At which pressure does the change in volume per atom of In2CuPS2 (I-4m2) reach -7.74 %, within 0.30 %? We answer this with PET-OMat-S calculations in UPET. Only 1.5, 3, 4.5 and 6 GPa are available as settings for the runs.

The first run, at 4.5 GPa, gives -6.07 %.

The value is too high. With only one run we cannot tell the direction, so a second run at 1.5 GPa follows and gives -2.26 %.

From the last two runs, a linear estimate gives about 5.8 GPa. The nearest setting we can use is 6 GPa, and it gives -7.69 %.

This lies within the tolerance, so the search stops here after three runs.